Finding the biaxial strain in the (001) plane that gives WSiGe (I4mm) its target Fermi velocity

We want the biaxial strain in the (001) plane at which the Fermi velocity of WSiGe (I4mm) comes to 4.76 ×10⁵ m/s, give or take 0.01 ×10⁵ m/s, and we are finding it with PBE in GPAW 26.7.0. We can carry out the calculations at -2, -1, 0, +1 and +2 %, and at no other settings.

The first run, at +2 %, gives 4.61 ×10⁵ m/s. A value that is too low from the very end of the range narrows things down to one side. Our next run therefore used 0 %, and it returned 4.78 ×10⁵ m/s. Between 0 % and +2 % the value crosses the target, so +1 % was next. It gives 4.71 ×10⁵ m/s. The search ends without a match. The target of 4.76 ×10⁵ m/s falls between the results for 0 % and +1 %, two neighbouring settings, yet both miss the tolerance. 0 % comes closest at 4.78 ×10⁵ m/s, and interpolating linearly puts the target at roughly +0.3 %.